A target change in volume per atom among antimony-doped crystals that contain oxygen

The question here is which of 14 antimony-doped crystals that contain oxygen has a change in volume per atom of 2.73 %, within 0.20 %. The change in volume per atom is calculated with CHGNet 0.3.0 in the chgnet package, one candidate at a time.

Earlier calculations give the distance to the site's neighbours for every candidate, as shown in the following table.

| candidate | crystal structure | defect | mean distance to neighbours (Å) |
|---|---|---|---|
| Sr3SiO | Imma | Sb-doped, cell of 40 atoms | 3.6721 |
| Ag2SO3 | P2_1/c | Sb-doped, cell of 48 atoms | 1.9688 |
| TiO2 | Imma | Sb-doped, +3% biaxial strain in the (100) plane, cell of 30 atoms | 2.0111 |
| LuScSi2O7 | C2 | Sb-doped, cell of 44 atoms | 1.9639 |
| HfSn3O8 | C222 | Sb-doped, cell of 48 atoms | 2.0356 |
| PbTiO3 | P2_1/m | Sb-doped, cell of 30 atoms | 2.2989 |
| TiZnO3 | R-3 | Sb-doped, cell of 40 atoms | 2.0312 |
| BaRuO3 | P6_3/mmc | Sb-doped, cell of 30 atoms | 2.0196 |
| Ca3SnO | Pm-3m | Sb-doped, cell of 40 atoms | 3.4319 |
| SiGeO4 | P-42_1m | Sb-doped, cell of 24 atoms | 1.9808 |
| ZnCO3 | R-3c | Sb-doped, cell of 30 atoms | 2.3463 |
| Sr2TiMnO6 | Fm-3m | Sb-doped, cell of 40 atoms | 1.9823 |
| MgCdSn2O6 | R3 | Sb-doped, cell of 40 atoms | 2.0416 |
| Zn2SnO4 | Imma | Sb-doped, cell of 28 atoms | 2.0660 |

Earlier results for antimony-doped crystals that contain oxygen show that those with a larger distance to the site's neighbours mostly have a smaller change in volume per atom. This guides the choice of the next candidate. For the first candidate, Sb-doped TiZnO3, the change in volume per atom comes out as 1.56 %. The value lies below the target. The next candidate, Sb-doped LuScSi2O7, has a smaller distance to the site's neighbours of 1.9639 Å and yields 2.90 %. That matches the target of 2.73 %, so this crystal is the one sought.